A sequence of runs with PBE in VASP 6.6.1 is carried out to identify the strain along [010] under uniaxial stress at which the mean nearest-neighbour distance of AlIn3P4 (Amm2) equals 2.4849 Å within 0.0010 Å. The settings considered here are restricted to -2, -1, 0, +1 and +2 %.

A first calculation at 0 % gives 2.4796 Å.

It is known that stretching a crystal usually moves its atoms apart. With the current value too low, the calculation was therefore repeated at +1 %, which yielded 2.4842 Å. This lies within the tolerance, and the search was concluded after two runs.